### Finding the share of S replaced by Se at which PtS (rock salt) reached a chosen longitudinal speed of sound

The question was at which share of S replaced by Se PtS (rock salt) would have a longitudinal speed of sound of 4.081 km/s, to within 0.010 km/s. Calculations with PBEsol in VASP were used to answer it. The only settings at which runs could be carried out were 0, 25, 50 and 75 %.

The search began at 0 %, with a result of 4.295 km/s.

The value from the first run was too high, and that run had been made at one end of the range of settings. This left only settings on one side, and of these 50 % was run next, giving 4.084 km/s.

This result was close enough to the target of 4.081 km/s, and the search was stopped after two runs.